Which of 9 crystals of space group P2 has a minimum direct gap of 3.09 eV, within 0.03 eV? To find out, the minimum direct gap was calculated for one candidate after another with PBEsol in CP2K. Before these calculations, the structures were relaxed using a different method, r2SCAN.

The mean atomic mass was already available for all the candidates and is listed below.

```
candidate,mean atomic mass (u)
LuYTa2O8,62.81
LuYTaNbO8,55.48
YTaNbAlO8,43.14
YScTaNbO8,44.64
LaLuTa2O8,66.98
LuScTa2O8,59.15
LaYTaNbO8,52.47
LuTa2AlO8,57.65
ZrHfTi2O8,41.12
```

The choice of candidates was guided by earlier results for crystals of space group P2, in which a higher mean atomic mass is mostly accompanied by a larger minimum direct gap. The search started with LuYTaNbO8, giving a minimum direct gap of 3.73 eV. Since the result is too high, I moved to ZrHfTi2O8, whose mean atomic mass is lower at 41.12 u, and this gives 3.08 eV. As this falls within the tolerance, this crystal is the one sought, and no further crystals were examined.